HfO2 (P2_1/c) and share of Hf replaced by Zr: a step-by-step search for a wanted band gap

In this example we want to find the share of Hf replaced by Zr at which the band gap of HfO2 (P2_1/c) comes to 3.57 eV, within 0.02 eV. We answer this with calculations using PBEsol in Quantum ESPRESSO 7.5. Only 0, 25, 50, 75 and 100 % are available as settings for the runs, and any answer must be chosen from among them.

Our first calculation, at 75 %, yields 3.64 eV. So far the result is too high. With only one point we do not know which way the setting should move, so a second run at 100 % follows, giving 3.58 eV. The result lies within the tolerance, which means the search is finished. Reaching 3.57 eV took two runs.